## A survey of crystals with the bcc structure for a target Fermi velocity

The question is which of 12 crystals with the bcc structure has a Fermi velocity of 2.44 ×10⁵ m/s, to within 0.40 ×10⁵ m/s. The Fermi velocity is calculated for one candidate at a time with Quantum ESPRESSO at the AM05 level. For each candidate the volume per atom has been computed before, and the results are set out here.

```
candidate,volume per atom (Å³)
Bi,30.03
Ta,17.62
Ag,16.75
Fe,10.78
Nb,17.46
Ru,13.69
Rb,91.41
As,17.92
Sb,25.77
Ir,14.47
Ni,10.39
Cu,11.27
```

In earlier results for crystals with the bcc structure, the volumes per atom and Fermi velocities have mostly risen together, a larger volume per atom usually meaning a higher Fermi velocity. The selection follows this pattern.

1. The first candidate is Cu, whose Fermi velocity comes out at 10.76 ×10⁵ m/s.
2. The next candidate, Ni, has a smaller volume per atom, namely 10.39 Å³, since the last result was too high. Its value is 2.52 ×10⁵ m/s.

This is the crystal that was looked for, and no further candidates need be examined.